We want the share of Zn replaced by Hg at which ZnTe (P6_422) has a lattice parameter a of 4.2727 Å, within 0.0010 Å. To find it, runs are made with PBEsol in the unnamed plane-wave code. A run may be requested at 0, 3.7, 8.33 and 16.67 %, but not at any other setting.

Starting at 8.33 %, we obtain 4.2841 Å. The value is too high. A single run cannot tell us in which direction to move, so we try 3.7 % next, which gives 4.2728 Å. That is close enough to the target to count, and the search ends here.